Using SIESTA 5.4.2 with LDA, I determine which of 8 crystals of space group R3m has a formation energy of -1.34 eV/atom, to within 0.06 eV/atom, by calculating one candidate after another. Known values of the volume per atom, from earlier calculations, for each candidate:

| candidate | volume per atom (Å³) |
|---|---|
| GaSbAsN | 18.981 |
| HfVCN | 10.050 |
| Si6GeSn | 21.680 |
| TaNb3S8 | 18.091 |
| GeSnBi2Te5 | 31.726 |
| Ge2Pb5C3 | 22.626 |
| Si9Ge5 | 20.748 |
| AlInP2 | 22.581 |

For crystals of space group R3m, earlier results show the volume per atom and the formation energy mostly rising together: a larger volume per atom, a higher formation energy. I choose the candidates with this in mind.

I start with GeSnBi2Te5. Its formation energy comes out as -0.18 eV/atom. The value is above the target. I move to Ge2Pb5C3, whose volume per atom is smaller (22.626 Å³), and obtain 1.14 eV/atom. For Ge2Pb5C3, the value went the wrong way, contrary to the rule of thumb, so the volume per atom does not decide everything. I go on. With the result above the target, I go to a smaller volume per atom and calculate TaNb3S8 (18.091 Å³). It gives -1.35 eV/atom. That matches the target of -1.34 eV/atom within the tolerance, and I stop after three runs.